## Locating the strain along [11-20] under uniaxial stress at which ZnS (R3m) reaches a target volume per atom

For ZnS (R3m), we vary the strain along [11-20] under uniaxial stress until the volume per atom matches 20.300 Å³ within 0.020 Å³. All runs use MACE-MPA-0 in MACE 0.3.16. The available settings are limited to 0, +1.2, +2.4 and +3.6 %.

At 0 %, the first calculation yields 20.258 Å³.

The current value is too low. Since stretching a crystal usually gives it more volume, the next run uses +1.2 % and gives 20.354 Å³.

None of the available settings gives a result within the tolerance. The results for the neighbours 0 % and +1.2 % enclose the target of 20.300 Å³, and 0 % lies nearest with 20.258 Å³. Interpolating linearly between them gives roughly +0.5 % for the target.